Selection of crystals of space group Cm that contain molybdenum by density

The search seeks, among 10 crystals of space group Cm that contain molybdenum, one with a density of 7.495 g/cm³ to within 0.100 g/cm³, calculating each candidate in turn with PBEsol in GPAW. The table lists the known mean atomic mass of every candidate.

| candidate | mean atomic mass (u) |
|---|---|
| TaWMo2As6 | 101 |
| MoAsP | 67 |
| Nb2W2Mo | 130 |
| Ta2MoSi5Ge | 75 |
| TiW2MoSi5 | 72 |
| WMoSi2Ge2 | 80 |
| WMo2Si5Ge | 65 |
| TaMoSi2Ge2 | 80 |
| W2MoSi5Ge | 75 |
| Mo4TeSe7 | 89 |

The choice is guided by earlier results for crystals of space group Cm that contain molybdenum, in which the density is mostly higher where the mean atomic mass is higher.

Calculation begins with Nb2W2Mo, whose density is 13.324 g/cm³.

The value is too high. MoAsP is calculated next, because its mean atomic mass of 67 u is lower. The result is 7.228 g/cm³.

The last two results, joined by a straight line, point to a mean atomic mass near 70 u. Among those left, TiW2MoSi5 at 72 u is closest, and it gives 8.664 g/cm³.

No untried candidate has a mean atomic mass between 67 u and 72 u, the interval in which the sought crystal is expected to lie according to the results so far and the rule guiding the search. The search therefore closed with MoAsP as the closest case, at 7.228 g/cm³.